The target is a mean nearest-neighbour distance of 1.450 Å for BN (P6_3/mmc), with a tolerance of 0.001 Å. The setting varied is shear strain between [1-100] and [11-20], and each point is calculated with rev-vdW-DF2 in Quantum ESPRESSO. Calculations are available only at 0, +1.8, +3.6 and +5.4 %.

The first run, at +5.4 %, gives 1.431 Å. At the end of the range, the first run fell short of the target. That leaves the settings on one side only. With +1.8 %, the result is 1.444 Å.

A linear estimate from the last two points gives about +0.1 %. The closest setting available, 0 %, gives 1.450 Å. The tolerance is met, and the search concludes.